The goal is a transverse speed of sound of 3.8 km/s, within 0.1 km/s, among 11 crystals that contain zirconium. The candidates are calculated one by one with PET-OMAD-S in UPET.

We start from the volume per atom of each candidate, which earlier calculations provide, as shown in the following table.

\begin{tabular}{lr}
\hline
candidate & volume per atom (Å³) \\
\hline
ZrHf2C2N (P-3m1) & 12.131 \\
ZrTa3Si4 (Pmm2) & 16.188 \\
ZrTiSn2S8 (C2/m) & 21.981 \\
Zr2NbB6 (R-3m) & 9.701 \\
Zr2Pd12Si3Ge (P-6) & 14.743 \\
Zr3HfSi8 (Amm2) & 16.199 \\
ZrHfTi2N4 (Cmmm) & 10.547 \\
ZrTi2WN2 (Amm2) & 12.826 \\
Zr3HfSi3Ge (Pm) & 17.401 \\
Zr2HfTaN4 (P3m1) & 11.274 \\
MgZr2IN3 (P4/mmm) & 15.107 \\
\hline
\end{tabular}

To pick candidates, we rely on what earlier results for crystals that contain zirconium show: those with a larger volume per atom mostly have a lower transverse speed of sound. The search begins with ZrTa3Si4, at 2.6 km/s. Below target. A candidate with a smaller volume per atom is taken: ZrHf2C2N, volume per atom = 12.131 Å³, giving 3.8 km/s. This crystal therefore fulfils the search, which ends after two runs.